Finding the pressure that gives BiFeO3 (R3c) a target maximum atomic spin moment

The study seeks the pressure at which BiFeO3 (R3c) has a maximum atomic spin moment of 3.596 μB, within 0.010 μB. We run PBE in VASP 6.6.1 to find it. Runs are available at 0, 5, 10, 15 and 20 GPa and at no other setting.

Our first run uses 0 GPa and returns 3.701 μB.

With the first run at an end setting already too high, the search continues in the one direction left open. It tries 10 GPa and obtains 3.599 μB. The result lies within the tolerance, which ends the search after two runs.